The question here is which pressure brings the minimum direct gap of ScGaIn2N4 (Cm) to 1.159 eV within 0.010 eV, and we address it with PBEsol in SIESTA 5.4.2. Because the runs could be performed only at 0, 2.5, 5 and 7.5 GPa, the search for the wanted value is restricted to these settings.

We begin at 0 GPa, which yields 1.092 eV. With the first run at a limit of the range and its value too low, the search could move in one direction only. It turned next to 5 GPa, and the result was 1.227 eV.

From the last two runs, a linear estimate puts the target at roughly 2.5 GPa. At 2.5 GPa, the closest setting available, the result is 1.161 eV. That is close enough to the target of 1.159 eV, and the search is complete after three runs.